Calculations with PBE in GPAW 26.7.0 are used to find the pressure at which Zr (hcp) has a volume per atom of 22.629 Å³, within 0.050 Å³. The available settings are limited to 0, 1.5, 3 and 4.5 GPa.

A first run is made at 0 GPa and gives 23.330 Å³.

The value obtained so far is too high. Since pressure lowers the volume per atom, 3 GPa was run next, and 22.624 Å³ was obtained.

The target of 22.629 Å³ is thereby met within the tolerance. No further runs are needed.